The aim is to find which of 15 crystals that contain yttrium has a density of states near the Fermi level of 0.404 states/eV per atom, to within 0.030 states/eV per atom. The density of states near the Fermi level is calculated for one candidate at a time with PBE in FLEUR. Prior to these calculations, all structures had been relaxed using r2SCAN. The search is guided by the mean atomic mass, which is already known for all candidates:

```
candidate                 mean atomic mass (u)
Y2SbTe2S (P-3m1)                         97.81
YNbCS (R3m)                              56.47
YGa2 (P6/mmm)                            76.12
LuYZrTa (Pmm2)                          134.01
YB2 (P6/mmm)                             36.84
YIr2 (cubic Laves)                      157.78
YMgGe (P6_3/mmc)                         61.95
YAl2Si2 (P-3m1)                          39.81
YScAl2As4 (I4/mmm)                       60.94
YTiO3 (cubic perovskite)                 36.95
YAg (Cmcm)                               98.39
YC6 (Pm-3m)                              23.00
YB6 (Pm-3m)                              21.97
LiYGe (P6_3mc)                           56.16
YCdGe (P6_3/mmc)                         91.32
```

Earlier results for crystals that contain yttrium show that those with a higher mean atomic mass mostly have a higher density of states near the Fermi level, and this guides the choice of candidates.

Starting with LuYZrTa gives a density of states near the Fermi level of 1.062 states/eV per atom. The result lies above the target. The next choice, YB2, has a lower mean atomic mass of 36.84 u and gives 0.325 states/eV per atom. Drawing a straight line through the two latest results gives a mean atomic mass of about 47.26 u. YAl2Si2, with 39.81 u, is the nearest of those remaining and gives 0.330 states/eV per atom. With the value below the target, a candidate with a higher mean atomic mass is needed, and LiYGe (56.16 u) gives 0.181 states/eV per atom. With LiYGe the value drifted away from the target instead of approaching it. This indicates that the mean atomic mass is not the whole story, and the search continues. Since the result is below the target, YCdGe is chosen next for its higher mean atomic mass of 91.32 u. Its result is 0.498 states/eV per atom. A straight line through the two most recent results gives an estimated mean atomic mass of 80.89 u for the target. YGa2, whose mean atomic mass of 76.12 u is the nearest available, gives 0.400 states/eV per atom. The answer is YGa2, with 0.400 states/eV per atom, found after six runs.